## Ti2SiGe (P-6m2): finding the biaxial strain in the (11-20) plane that gives a wanted in-plane stress

At what biaxial strain in the (11-20) plane does the in-plane stress of Ti2SiGe (P-6m2) reach -1.36 GPa, within 0.30 GPa? Calculations with LDA in CP2K were used to find out. Calculations are available only at the following settings: -2, -1, +1 and +2 %.

The first run, at -2 %, gives -2.48 GPa. The value so far is too low. Since more stretching needs more tensile stress, the next setting to try is -1 %, which gives -1.40 GPa. The search is finished: the result lies within the tolerance, reached in two runs.